The search is for a crystal among 14 crystals of four elements whose bulk modulus is 101.13 GPa, within 6.00 GPa. Candidates are calculated one at a time with PET-OMat-S in UPET. For each candidate the volume per atom is already known from earlier work of this kind and appears in the table that follows.

```
candidate    structure  volume per atom (Å³)
Zr2HfSi3N8          P1                11.981
Nb2AlCoS2           Pm                15.461
CuAgPdSn            Pm                16.705
Si3Ge5Pb3C        P3m1                24.948
Mg5TeSe2S2       I-4m2                26.671
Mg3Cd3TeS5        P3m1                26.086
CoNiPtSi3          R3m                13.891
Na2Al2SiPb        P4mm                23.968
Sc2CrFeO6           R3                11.117
MnFe3Ni7Pt5         P2                12.807
In2BSbAs2         Imm2                25.313
HfTaRu4Si4      P4/mmm                15.266
MgZn3C4N8         R-3m                11.062
Co4Ni4Si3Ge         Pm                11.021
```

The choice of candidates rests on earlier results for crystals of four elements: in these, a larger volume per atom usually comes with a lower bulk modulus.

The first candidate is Si3Ge5Pb3C, whose bulk modulus comes out as 52.06 GPa. The value falls short of the target, so the search moves to a smaller volume per atom, taking CuAgPdSn (16.705 Å³). Its result is 106.96 GPa. The value matches 101.13 GPa within the tolerance, so this is the crystal sought.